### Search among crystals of space group C2 that contain sulfur for a given Debye temperature

The question is which of 14 crystals of space group C2 that contain sulfur has a Debye temperature of 257 K, within 6 K. The Debye temperature is calculated for one candidate at a time with PET-OMat-S in UPET. For each candidate, the mean nearest-neighbour distance is already known from earlier calculations:

```
candidate	mean nearest-neighbour distance (Å)
In2Cu2SeS3	2.3865
CdHg5S6	2.4032
Ga2Cu2Se3S	2.3582
CdHg5Te2Se2S2	2.6905
Ga4Ag2As2Se3S	2.4650
Al2Cu2Te3S	2.4272
Cs3RbGa4S8	2.6507
Zn4Hg2Te4SeS	2.5939
Ag2HgSnSe2S2	2.5472
InTlCu2Se2S2	2.4138
Ga2Cu2SeS3	2.3252
SiGeSn2S8	2.2282
SiSn3S8	2.3001
In2Cu2Te3S	2.4877
```

For crystals of space group C2 that contain sulfur, earlier results point to a link: a larger mean nearest-neighbour distance usually comes with a lower Debye temperature. The search uses this as a guide.

1. First in line is Ga2Cu2Se3S, whose Debye temperature is 285 K.
2. This is too high, so a crystal with a larger mean nearest-neighbour distance is next: InTlCu2Se2S2, with 2.4138 Å. It gives 218 K.
3. A straight line through the last two results puts the target at a mean nearest-neighbour distance of about 2.3814 Å. Of those left, In2Cu2SeS3 comes nearest (2.3865 Å), and it gives 261 K.

This crystal is the one the search was looking for, found after three runs.